Which of 11 crystals that contain carbon has a minimum direct gap of 1.3 eV, within 0.1 eV? We calculated the minimum direct gap for one candidate at a time with LDA in GPAW 26.7.0.

For each candidate, the mean nearest-neighbour distance from earlier calculations is as follows:

```
candidate  structure  mean nearest-neighbour distance (Å)
CaCO3           R-3c                                1.489
HfSiC2        P6_3mc                                1.953
SiSnC2          P3m1                                1.960
Zr3Si5C8         P-4                                1.939
MgC2          I4/mmm                                1.555
SiGe3C4        P-43m                                1.918
MgCN2           R-3m                                1.457
CaC2             P-1                                1.677
Si3SnC4         P3m1                                1.898
SrAl2C2        P-3m1                                2.210
BaCO3       P6_3/mmc                                1.571
```

Earlier results for crystals that contain carbon suggest that the minimum direct gap is mostly smaller where the mean nearest-neighbour distance is larger, and the search uses this as a guide.

The first candidate is MgCN2, with a minimum direct gap of 4.5 eV.

Too high. A larger mean nearest-neighbour distance should help, so SiSnC2 (1.960 Å) comes next, giving 2.1 eV.

A linear estimate from the last two points suggests a mean nearest-neighbour distance near 2.128 Å. The closest remaining candidate is SrAl2C2, at 2.210 Å, giving 1.3 eV.

This is the crystal sought, so the search ends here.